How the biaxial strain in the (0001) plane must be set to reach the wanted mean nearest-neighbour distance in TiCr3Mo4N8 (P3m1)

We seek the biaxial strain in the (0001) plane at which TiCr3Mo4N8 (P3m1) has a mean nearest-neighbour distance of 2.0435 Å (tolerance 0.0020 Å). The mean nearest-neighbour distance is calculated with PBEsol, using VASP. The runs are restricted to -4.5, -3, -1.5 and 0 %, and no other settings are available.

We start at -1.5 % and obtain 2.0663 Å.

The value so far is too high. Since stretching a crystal usually moves its atoms apart, the next setting to try is -4.5 %, which gives 2.0437 Å. This falls within the tolerance, which ends the search.